At which biaxial strain in the (0001) plane does the minimum direct gap of Si3Ge (R3m) reach 0.7 eV? We allow a tolerance of 0.1 eV and find the answer with LDA calculations in CP2K. The settings available to us are limited to -2, -1, 0, +1 and +2 %, so the search has to stay within these values.

The first run, at 0 %, gives 1.2 eV.

We are too high so far. A single run does not show which way to go, so a second run at +2 % is needed. It gives 0.7 eV.

This is close enough to the target of 0.7 eV, so the search ends after two runs.